Finding the strain along [001] under uniaxial stress at which Nb3Sb (Pm-3n) reaches a given density

At what strain along [001] under uniaxial stress does the density of Nb3Sb (Pm-3n) reach 9.064 g/cm³, to within 0.007 g/cm³? We answer this with calculations using PBE in GPAW. Only the settings -1.6, -0.8, 0, +0.8 and +1.6 % are open to calculation, so the search proceeds over this list alone.

At 0 %, the starting point, the result is 9.011 g/cm³. At this stage the value is too low. It is known that stretching a crystal usually lowers its density, and so the setting -0.8 % should bring the value closer to the target. The run gives 9.049 g/cm³.

Since the last step helped but fell short, we go on to -1.6 %, which gives 9.086 g/cm³. The search therefore ends without a setting that satisfies the tolerance. Between the neighbouring settings -1.6 % and -0.8 % the result passes through the target of 9.064 g/cm³, but neither run lands close enough to it. The best we can offer is -0.8 %, with 9.049 g/cm³. Interpolating linearly between the two results, we would expect to reach the target at about -1.12 %.